**The mean nearest-neighbour distance across crystals that contain indium: looking for a given value**

Which of 14 crystals that contain indium has a mean nearest-neighbour distance of 1.5238 Å, within 0.0500 Å? To find out, I calculated the mean nearest-neighbour distance for one candidate at a time. I used rev-vdW-DF2 in VASP.

The table below shows the known mean atomic mass of each candidate.

```
candidate	mean atomic mass (u)
LuAl2InO6 (P4/mmm)	44
In4Se3S (P1)	91
GaIn7Te4Se4 (Pm)	106
InBiSb2Te6 (R3m)	133
GaIn2BN4 (Pmm2)	46
In3Ag5O4 (Cm)	79
In2GeBi2S7 (P-3m1)	79
ZnIn2S4 (P6_3mc)	60
Al5In3Se8 (Cm)	69
AlInB2N4 (P-6m2)	27
InBiSb6Te12 (Pm)	129
In2PCl (P-6m2)	74
InB5N6 (Cm)	21
In4Se2SI (Cm)	97
```

We use a trend to guide the search. For crystals that contain indium, earlier results link a higher mean atomic mass to a larger mean nearest-neighbour distance in most cases.

The first crystal to be calculated is In4Se3S. It gives 2.6453 Å. The value lies above the target. A crystal with a lower mean atomic mass is therefore next. This is InB5N6, at 21 u. The result is 1.5128 Å. The result lies within the tolerance. This crystal is the answer, found after two runs.